The task is to pick from 9 crystals that contain sodium one whose band gap is 1.937 eV, to within 0.200 eV. I run PBE+D3(BJ) calculations in CP2K for one candidate after another.

For each candidate I already know the volume per atom from earlier calculations:

```
candidate     structure  volume per atom (Å³)
NaLuBiI          P4/mmm                 30.11
NaTlO2             R-3m                 13.89
Na4MgTe2BrCl       I4mm                 26.05
Na3SbO4           I-43m                 13.54
Na2AgN           P4/mmm                 23.11
NaLaO2             R-3m                 16.02
KNa2AuO2           I4mm                 18.25
NaF           rock salt                 12.57
Na2InSn        P6_3/mmc                 28.49
```

In earlier results for crystals that contain sodium, the band gap is mostly smaller when the volume per atom is larger. This tells me which candidate to try.

I start with NaLaO2, whose band gap comes out as 4.029 eV.

The result is above the target. Next I try Na2AgN, whose volume per atom is larger (23.11 Å³), and obtain 0.000 eV.

A straight line through the last two results puts the target at a volume per atom of about 19.70 Å³. Of the crystals left, KNa2AuO2 comes nearest (18.25 Å³), and it gives 2.072 eV.

This crystal meets the requirement, and the search ends.